The question considered here is at which biaxial strain in the (001) plane the minimum direct gap of Zr2HfTiO8 (P-1) reaches 2.74 eV, to within 0.01 eV. It is answered by calculations with MS2 in VASP 6.6.1. Structural relaxation preceded these calculations and was carried out with r2SCAN. It should be understood that results can be obtained solely at -3, -1.5, 0, +1.5 and +3 %.

The initial run is made at −1.5 %. It gives 2.86 eV.
The result lies above the target. To establish which way to move, a second run is made at −3 %, yielding 2.88 eV.
Since the result departed further from the target, the setting is moved the other way, to 0 %, which yields 2.83 eV.
Although the change moved toward the target, it fell short, so the search proceeds further, to +1.5 %. The result there is 2.79 eV.
On a linear estimate from the preceding two runs, the target should be met near +3.4 %. The next run is at +3 %, the nearest setting available, and gives 2.74 eV.
This value lies within the tolerance, so no further runs are needed.